Pressure required for a given mean nearest-neighbour distance in ZrO2 (fluorite)

The pressure giving a mean nearest-neighbour distance of 2.195 Å ± 0.002 Å for ZrO2 (fluorite) is sought. Runs are made with r2SCAN in VASP 6.6.1. No settings other than 0, 4, 8, 12 and 16 GPa can be run.

At 0 GPa, 2.205 Å is obtained. Result so far: too high. It is known that pressure usually brings the atoms closer together. Accordingly, 4 GPa was run next and gave 2.194 Å. This meets the target of 2.195 Å within the tolerance. No further runs were made. The interpolated setting for 2.195 Å is about 3.64 GPa.